The aim here is to find the pressure at which the lattice parameter a of ZnCd2Te3 (I-4m2) comes to 4.420 Å, within 0.006 Å. Each step is a SevenNet-0+D3(BJ) calculation run in SevenNet. Since calculations could be done at 0, 1, 2, 3 and 4 GPa only, the question must be answered among these values.

The first run, at 0 GPa, gives 4.485 Å. At present the result is too high. We know that pressure usually shortens the lattice parameters, and this points towards 2 GPa. That setting gives 4.418 Å. We have thus reached 4.420 Å within the tolerance, and the search finishes here.